At which strain along [001] under uniaxial stress does Cr3SiO8 (Pmmm) have a mean nearest-neighbour distance of 1.8757 Å? Tolerance 0.0006 Å. Runs use PET-OMat-S in UPET. The available settings are 0, +0.8, +1.6 and +2.4 %. Nothing in between can be run.

At 0 % the value is 1.8628 Å.

+1.6 % is next, because stretching a crystal usually moves its atoms apart and the value so far is too low. It gives 1.8720 Å.

A line through the last two points hits the target near +2.24 %. Closest option is +2.4 %. Got 1.8753 Å.

That is within the tolerance. We stop here.